A crystal with the wanted Debye temperature among crystals that contain indium

Goal: find which of 11 crystals that contain indium has a Debye temperature of 382.31 K, within 9.00 K. Candidates are calculated one at a time with MACE-MPA-0 in MACE. The mean nearest-neighbour distance of each candidate is known from earlier calculations:

```
candidate,mean nearest-neighbour distance (Å)
Na5InSe4 (P2_1/m),2.7867
Na10In2Se7S (Pm),2.7510
ScIn3Cu4O8 (C2/m),1.9379
InBAsN (P3m1),1.8642
In4SbAsN2 (P3m1),2.3724
Mg4InSb (R-3m),2.8903
InFeCo2 (Heusler),2.5894
AlInCu2O4 (P-3m1),1.9173
GaIn3SbAs3 (Pmm2),2.6304
GaIn2N3 (Cm),2.0577
Al2Ga3InSb4As2 (Cm),2.5894
```

Earlier results for crystals that contain indium show that those with a larger mean nearest-neighbour distance mostly have a lower Debye temperature. This guides the choice.

1. Run 1, GaIn2N3: 419.11 K.
2. Too high. We move to a larger mean nearest-neighbour distance and take InFeCo2 (2.5894 Å), which gives 383.95 K.

With the target, 382.31 K, met, this is the crystal sought. The search ends after two runs.